The aim is to identify, among 11 crystals of space group P-4m2, a crystal whose Young's modulus is 18.80 GPa within 4.00 GPa. Calculations with PET-OMat-S+D3(BJ) in UPET 0.3.1 are performed on one candidate at a time. The mean nearest-neighbour distances of the candidates are known from previous calculations and are given below.

```
candidate   mean nearest-neighbour distance (Å)
ScInN2                                     2.12
GaIn5P6                                    2.51
Ga3InN4                                    1.99
Ga3InP4                                    2.39
ZnHgI4                                     2.74
AlGaIn2P4                                  2.42
CdHgI4                                     2.83
Ga4Sb2AsP                                  2.50
Cd4TeS3                                    2.58
Al3CuP2Se2                                 2.37
CsRbMgSe2                                  3.01
```

In crystals of space group P-4m2, a larger mean nearest-neighbour distance has usually been associated with a lower Young's modulus. This observation, limited to crystals of space group P-4m2, guides the order in which candidates are examined.

The first calculation concerns Cd4TeS3 and yields a Young's modulus of 37.83 GPa. Since the value exceeds the target, the search turns to a crystal with a larger mean nearest-neighbour distance, namely ZnHgI4 (2.74 Å). The result is 17.91 GPa. The value lies within the tolerance of the target, and the crystal sought has been identified after two runs.